We look for the share of Br replaced by Cl that brings the density of SrHBr (P4/nmm) to 3.665 g/cm³, to within 0.040 g/cm³, with PBE calculations run in VASP. Calculations are limited to the settings 0, 25, 50, 75 and 100 %.

The run at 50 % comes first and returns 3.809 g/cm³. The result is above the target, and the direction to move is not yet known. A run at 0 % gives 4.187 g/cm³. The linear estimate from the last two runs is about 69 %, so the next run is at 75 %, the closest available setting: 3.638 g/cm³. The result is close enough to 3.665 g/cm³, and the search ends here.

The following table gives every run described above, listed in the order of execution.

```
share replaced (%)	density (g/cm³)
50	3.809
0	4.187
75	3.638
```